I want to find which of 13 crystals that contain selenium has a bulk modulus of 49.2 GPa, within 2.0 GPa. I calculate the bulk modulus one candidate at a time with MACE-MPA-0 in MACE. Earlier calculations give the following volume per atom for the candidates:

\begin{tabular}{lr}
\hline
candidate & volume per atom (Å³) \\
\hline
La8Se3S5O4 (P1) & 23.49 \\
Cu3AsSe4 (P-43m) & 22.32 \\
Cu4TeSe5 (I4/m) & 18.98 \\
V2TeSe (C2/m) & 18.92 \\
Zn3HgTe2Se2 (Pm) & 28.22 \\
CuAgGeSe3 (Cm) & 24.28 \\
ZnPb2Se2S (Cm) & 29.06 \\
LiInTeSe (P3m1) & 24.69 \\
Pt3P2Se2 (I2\_13) & 22.91 \\
In2SeS (P4/nmm) & 24.57 \\
In4TeSeO4 (C2/m) & 19.53 \\
Cd3SeS2 (P-3m1) & 21.79 \\
Hg6SeS5 (P3m1) & 27.77 \\
\hline
\end{tabular}

The choice is guided by earlier results for crystals that contain selenium, where a larger volume per atom has mostly come with a lower bulk modulus.

1. The first run, on La8Se3S5O4, gives 69.5 GPa.
2. To bring the value down I go to a larger volume per atom: Hg6SeS5 at 27.77 Å³ gives 46.2 GPa.
3. To bring the value up I go to a smaller volume per atom: LiInTeSe at 24.69 Å³ gives 32.1 GPa.
4. Against the rule of thumb, LiInTeSe takes the value further from the target. So the volume per atom is not the only factor, and the search continues. To bring the value up I go to a smaller volume per atom: CuAgGeSe3 at 24.28 Å³ gives 48.7 GPa.

The result is close enough to 49.2 GPa, which makes this the crystal I was after.